The task was to identify which of 9 crystals with the rock-salt structure has a minimum direct gap of 6.2 eV within 0.2 eV. The minimum direct gap was computed successively for individual candidates with LDA in FLEUR. Structural relaxation had been carried out beforehand using r2SCAN. The mean atomic mass of each candidate is already known and is listed below.

| candidate | mean atomic mass (u) |
|---|---|
| BaO | 76.66 |
| SrO | 51.81 |
| KF | 29.05 |
| MgO | 20.15 |
| LiCl | 21.20 |
| AgBr | 93.89 |
| BeO | 12.51 |
| CaO | 28.04 |
| BaSe | 108.15 |

For crystals with the rock-salt structure, earlier results indicate that the minimum direct gap is mostly smaller where the mean atomic mass is higher. The search made use of this relation.

We began with AgBr, for which the minimum direct gap is 2.2 eV. The value lies below the target. The next candidate, KF, has a lower mean atomic mass of 29.05 u and gives 5.9 eV. Fitting a straight line to the last two points, the target corresponds to a mean atomic mass near 23.79 u. LiCl, at 21.20 u, is the nearest candidate left and yields 6.1 eV. The result lies within the tolerance, and this crystal is therefore the one sought.